**Crystals of space group R3m: selection by longitudinal speed of sound**

Among 17 crystals of space group R3m, a crystal with a longitudinal speed of sound of 4.641 km/s, to within 0.100 km/s, was sought. Candidates were calculated one after another with MACE-MPA-0, using MACE. Values of the mean nearest-neighbour distance for each candidate were available from earlier calculations and are listed in the following table.

| candidate | mean nearest-neighbour distance (Å) |
|---|---|
| Al2SbAs | 2.5261 |
| In4CdAs4Se | 2.6677 |
| Ti2Co7Mo4 | 2.4684 |
| CsLiTaNbO6 | 2.0152 |
| Ge2SnPb | 2.6846 |
| TiSi4C5 | 1.9126 |
| AlGaBiSb | 2.7128 |
| CaHfO2 | 2.1165 |
| Ge3Sn2Te4Se | 2.8965 |
| In5AsP4 | 2.5926 |
| ZnGaIn3CdO8 | 2.0893 |
| Mn2CoNiSb2 | 2.5356 |
| AlInCdO4 | 2.0172 |
| Cu3AgPt | 2.6317 |
| Zn3Hg2Se4S | 2.4914 |
| Hf2V2N3 | 2.1254 |
| Mg2ZnBeTe4 | 2.6426 |

Earlier results for crystals of space group R3m showed that those with a larger mean nearest-neighbour distance mostly had a lower longitudinal speed of sound, and this guided the choice of candidates.

The search began with Cu3AgPt, which gave a longitudinal speed of sound of 4.226 km/s.

To raise the result, a candidate with a smaller mean nearest-neighbour distance was selected, namely Mn2CoNiSb2 (2.5356 Å). It gave 5.003 km/s.

A linear estimate based on the last two results gave a mean nearest-neighbour distance of about 2.5804 Å. The candidate In5AsP4, with 2.5926 Å, was closest and resulted in 4.630 km/s.

This result identified the crystal that had been sought, after three runs.